## Searching crystals that contain lead for a crystal with a chosen band gap

Calculations with HSE06@PBE in GPAW 26.7.0, one candidate at a time, are used to find which of 10 crystals that contain lead has a band gap of 0.595 eV, allowing 0.100 eV. These calculations started from structures already relaxed with PBE.

The mean atomic mass of all candidates is already available and is shown below.

| candidate | structure | mean atomic mass (u) |
|---|---|---|
| Mg3PbF8 | Cmmm | 36.0 |
| Cd3Pb3Te3Se2S | Cm | 127.6 |
| Si4GePbN8 | R3m | 36.0 |
| BaPbSeS | R3m | 113.9 |
| Tl2SnPbI6 | P4/mmm | 149.6 |
| Ta2PbO6 | R3 | 73.9 |
| Si2PbN4 | Cc | 45.6 |
| ZnHgPb6S8 | P2/m | 110.4 |
| WPb2O5 | C2/m | 84.8 |
| CsPbF3 | I4/mcm | 79.4 |

Among crystals that contain lead, the mean atomic mass and the band gap tend to move in opposite directions in earlier results, so a higher mean atomic mass points to a smaller band gap. This helps decide where to look. The calculation begins with ZnHgPb6S8 and returns 1.546 eV. That is too high, so the next candidate should have a higher mean atomic mass: Cd3Pb3Te3Se2S, with 127.6 u. It gives 0.585 eV. The result sits close enough to the target to settle the matter, and the search ends with this crystal after two runs.